### Finding the wanted change in volume per atom among point defects in crystals that contain gallium

Which of 15 point defects in crystals that contain gallium has a change in volume per atom of -0.95 %, within 0.10 %? We calculate the change in volume per atom for one candidate at a time with PBE+D3(BJ) in the unnamed code. Earlier calculations give the distance to the site's neighbours for every candidate. These values are collected in the following table.

| candidate | crystal structure | defect | mean distance to neighbours (Å) |
|---|---|---|---|
| Ga3InTe2Se2 | P3m1 | I-doped, cell of 32 atoms | 2.9533 |
| GaInS2 | R3m | Hg-doped, cell of 28 atoms | 2.5789 |
| Ga2Tl2Se3S | P3m1 | 8.33% P | 2.3622 |
| Al3Ga5Se8 | P3m1 | 16.7% Cd | 2.6213 |
| Ga3TlGe4Te4 | Cm | Sn-doped, cell of 24 atoms | 2.8006 |
| Al2Ga2Se3S | P3m1 | Bi-doped, cell of 48 atoms | 2.7356 |
| Ga3InSe4 | P3m1 | Sb-doped, cell of 32 atoms | 2.8357 |
| GaIn7TeSe7 | P3m1 | Sb-doped, cell of 64 atoms | 2.7827 |
| GaInSe2 | Pm | Mg-doped, cell of 32 atoms | 2.6087 |
| Ga2In2TeSe3 | Cm | Br-doped, +1% biaxial strain in the (100) plane, cell of 32 atoms | 2.7866 |
| Ga2In2Se3S | P3m1 | Zn-doped, cell of 32 atoms | 2.5047 |
| GaTlTeSe | P-6m2 | Sb-doped, cell of 32 atoms | 2.6262 |
| Ga2TeSe | P3m1 | 25% As | 2.4515 |
| Ga3InTeSe3 | P3m1 | 16.7% Bi | 2.8260 |
| GaIn3Se2S2 | P3m1 | P-doped, cell of 32 atoms | 2.5099 |

Among point defects in crystals that contain gallium, a larger distance to the site's neighbours has mostly gone with a larger change in volume per atom in earlier results. The search uses this to choose candidates.

1. Starting with Sb-doped GaTlTeSe, we get -0.80 %.
2. The result exceeds the target. We pick a crystal with a smaller distance to the site's neighbours, Mg-doped GaInSe2 at 2.6087 Å, and obtain 0.17 %.
3. The result for Mg-doped GaInSe2 moved away from the target, against the rule of thumb. The distance to the site's neighbours is therefore not all that counts, and the search goes on. Since the value is above the target, the next choice is Ga2TeSe with 25% As, whose distance to the site's neighbours is smaller at 2.4515 Å. The result is -1.19 %.
4. The last two results, joined by a straight line, point to a distance to the site's neighbours near 2.4792 Å. Running Zn-doped Ga2In2Se3S, whose distance to the site's neighbours of 2.5047 Å is the nearest among those left, gives -0.99 %.

The calculation for Zn-doped Ga2In2Se3S gives -0.99 %, which meets the target. In total the search needed four runs.